The question addressed here is which strain along [111] under uniaxial stress gives Ni3Ge (Cu3Au type) a density of 9.031 g/cm³, to within 0.005 g/cm³. Runs are carried out with MACE-MPA-0 in MACE. It should be borne in mind that the workflow permits runs at 0, +0.8, +1.6 and +2.4 % alone.

At +1.6 %, the starting point, the result is 8.958 g/cm³.

The value so far is too low. Since stretching a crystal usually lowers its density, the next setting lies on the side this indicates, and 0 % gives 9.029 g/cm³.

The result is within tolerance, which concludes the search.